To find the share of Ca replaced by Cd at which CaCO3 (Pnma) has a volume per atom of 12.430 Å³ (within 0.020 Å³), I ran a series of PBE calculations with VASP. We can run the calculation at 0, 25, 50, 75 and 100 % and at no other setting.

At 50 %, the first result is 12.682 Å³. That is too high, and since a single run does not show which way to go, a second run was made at 0 %, giving 12.906 Å³. Since the value moved away from the target, 100 % on the opposite side comes next and gives 12.419 Å³. The result is within the tolerance, which ends the search after three runs.